This part of the data set records a search for the biaxial strain in the (0001) plane that brings the mean nearest-neighbour distance of MgZn7S8 (P3m1) to 2.371 Å, to within 0.001 Å, using calculations with PBE in VASP 6.6.1. Because runs are possible only at 0, +1, +2 and +3 %, any setting outside this list lies beyond what the data set can address.

The first run, at +2 %, gives 2.377 Å. The result up to here was too high. Given that stretching a crystal usually moves its atoms apart, the appropriate next setting was +1 %, and it gave 2.371 Å. That result lies close enough to the target of 2.371 Å, and no further runs were needed.